Strain along [100] under uniaxial stress as a route to a target minimum direct gap in Si2N2O (Cmc2_1)

The strain along [100] under uniaxial stress is varied until the minimum direct gap of Si2N2O (Cmc2_1) comes to 4.947 eV, within 0.020 eV. The runs use PBE in GPAW 26.7.0. The crystal structures were relaxed beforehand with LDA. A run can be set up at -2.4, -1.2, 0, +1.2 and +2.4 %, but not at any other setting.

The search starts at 0 %. The result is 5.170 eV. The value is too high. With only one run the direction is unknown, so the next run is at −1.2 %. It gives 5.261 eV. A straight line through the last two points crosses the target at about +2.9 %. Of the available settings, +2.4 % is nearest. It gives 4.934 eV. This result is close enough to the target, so no further run is needed.

All runs are collected here in the order they were carried out.

```json
[
  {"strain (%)": 0, "minimum direct gap (eV)": 5.170},
  {"strain (%)": -1.2, "minimum direct gap (eV)": 5.261},
  {"strain (%)": 2.4, "minimum direct gap (eV)": 4.934}
]
```